Share of Rh replaced by Au required for a target longitudinal speed of sound in ScRh (CsCl type)

This memo describes a search for the share of Rh replaced by Au at which ScRh (CsCl type) has a longitudinal speed of sound of 4.3 km/s, within 0.1 km/s. Each run is a calculation with PBEsol in VASP 6.6.1. The available settings are limited to 0, 33.3, 66.7 and 100 %, and no runs are possible between or beyond them.

At 100 %, the first calculation gives 4.0 km/s.

The starting setting sat at the edge of what is available, and the value it produced is too low. That leaves only settings on one side. Running 33.3 % next gives 4.7 km/s.

From the last two runs, a linear estimate places the target near 71 %. The run at 66.7 %, the nearest available setting, gives 4.3 km/s.

That is within the accepted range of the target, so the search finishes here.

All of the runs described above appear in the table below, listed in order of execution.

```json
[
  {"share replaced (%)": 100, "longitudinal speed of sound (km/s)": 4.0},
  {"share replaced (%)": 33.3, "longitudinal speed of sound (km/s)": 4.7},
  {"share replaced (%)": 66.7, "longitudinal speed of sound (km/s)": 4.3}
]
```